The question addressed here is which of 13 crystals that contain magnesium reaches a formation energy of −1.65 eV/atom, with a tolerance of 0.10 eV/atom. It is answered by calculating the formation energy with PBE in GPAW, candidate by candidate.

The mean nearest-neighbour distance of each candidate is known from earlier calculations and is listed below.

```
candidate    structure  mean nearest-neighbour distance (Å)
MgZn2Cd3S6        P3m1                                2.451
MgZnSiGeO6          R3                                1.870
Mg2Cd2Te3Se       Amm2                                2.734
MgS          rock salt                                2.612
MgZnIn4O8        F-43m                                2.095
MgTi2O5           Cmcm                                1.902
Mg2H3F            Imma                                1.954
MgCd2SeS2         P3m1                                2.552
Ca3MgF8          Pm-3m                                2.281
MgIn2Se4        spinel                                2.665
Mg2Cu4SiSn       P-3m1                                2.470
MgPb              R-3m                                3.186
MgMn6Ga3As3      P-6m2                                2.566
```

For crystals that contain magnesium, previous results show a tendency for the formation energy to be higher where the mean nearest-neighbour distance is larger. This is used to guide the search. For the first candidate, MgMn6Ga3As3, the calculation yields −0.18 eV/atom. That is too high, so the next candidate has a smaller mean nearest-neighbour distance: MgZnIn4O8, at 2.095 Å. It gives −1.68 eV/atom. This is close enough to the target of −1.65 eV/atom, and the search concludes with this crystal after two runs.